The task was to find a crystal with an effective hole mass of 2.1 mₑ, within 0.1 mₑ, among 8 crystals that contain chlorine. Calculations used r2SCAN in GPAW, one crystal after another. The crystal structures had been relaxed with PBE before these calculations. Earlier work had computed the band gap for all candidates. The values follow.

| candidate | band gap (eV) |
|---|---|
| CsRbMg2Cl6 (P-6m2) | 5.779 |
| Sr2Bi2BrClO4 (Amm2) | 3.720 |
| Na3VAs2Cl2 (Fmm2) | 0.721 |
| CsRbPtCl6 (F-43m) | 2.272 |
| CsKAgSbCl6 (F-43m) | 1.653 |
| CsMgCl3 (P6_3/mmc) | 5.886 |
| Na3VP2Cl2 (Fmm2) | 0.830 |
| ScBe2N2Cl (P-6m2) | 0.600 |

For crystals that contain chlorine, earlier data linked band gap and effective hole mass. A larger band gap mostly came with a larger effective hole mass. That guided which candidate we tried. First came CsKAgSbCl6. Its effective hole mass was 0.4 mₑ. Too low. The next candidate needed a larger band gap. CsRbMg2Cl6 had 5.779 eV and gave 2.1 mₑ. This was the crystal we were looking for. The search stopped.